## Screening crystals of three elements for a target maximum zone-centre phonon frequency without LO shift

The question is which of 11 crystals of three elements has a maximum zone-centre phonon frequency without LO shift of 626.74 cm⁻¹, within 20.00 cm⁻¹. The maximum zone-centre phonon frequency without LO shift is calculated for one candidate at a time, with SevenNet-l3i5+D3(BJ) in SevenNet. The following table lists the volume per atom of the candidates. Each value is taken from earlier calculations.

| candidate | volume per atom (Å³) |
|---|---|
| YSc4N5 (C2/m) | 11.9 |
| Hf4SeS7 (P3m1) | 22.0 |
| TiSiO4 (Cmmm) | 9.2 |
| LuScF6 (P-3m1) | 12.9 |
| Pt2SnS6 (P-31m) | 19.7 |
| BaTiO3 (P4mm) | 13.1 |
| HgPb2I6 (P3m1) | 39.6 |
| ScAl3N4 (P3m1) | 11.4 |
| MgSn5O6 (Cm) | 17.5 |
| ScAl5N6 (R3) | 10.9 |
| HfSiO4 (Cmmm) | 10.2 |

We use a rule from earlier results for crystals of three elements. In these crystals, the maximum zone-centre phonon frequency without LO shift mostly falls as the volume per atom rises. So a larger volume per atom points to a lower maximum zone-centre phonon frequency without LO shift.

First, Pt2SnS6 is calculated. Its maximum zone-centre phonon frequency without LO shift is 318.18 cm⁻¹. The value lies below the target. So the next candidate should have a smaller volume per atom. We take TiSiO4, whose volume per atom is 9.2 Å³. The result is 816.11 cm⁻¹. Drawing a straight line through the two latest results gives a volume per atom of about 13.2 Å³. The nearest candidate left is BaTiO3, with a volume per atom of 13.1 Å³. Its result is 531.52 cm⁻¹. By a straight line through the last two results, the target lies near a volume per atom of 11.8 Å³. We take YSc4N5, whose volume per atom of 11.9 Å³ is closest among those left. It gives 621.23 cm⁻¹. The value meets the target of 626.74 cm⁻¹. The search ends with this crystal.